Finding the biaxial strain in the (11-20) plane that gives GaN (wurtzite) a wanted band gap

Using LDA in Elk, the band gap of GaN (wurtzite) is calculated at several values of the biaxial strain in the (11-20) plane until it comes to 1.82 eV, within 0.03 eV. These values rest on structures relaxed earlier with PBE. Only the following settings can be run: -3, -1.5, 0, +1.5 and +3 %.

The first run, at 0 %, gives 1.72 eV. Too low. One run alone does not tell which way to move, so a second run follows at -3 %, giving 1.91 eV. From the last two results, a straight line meets the target at roughly -1.6 %. The run at -1.5 %, the closest available, gives 1.83 eV. Since this lies within the tolerance, the setting is accepted and the search ends.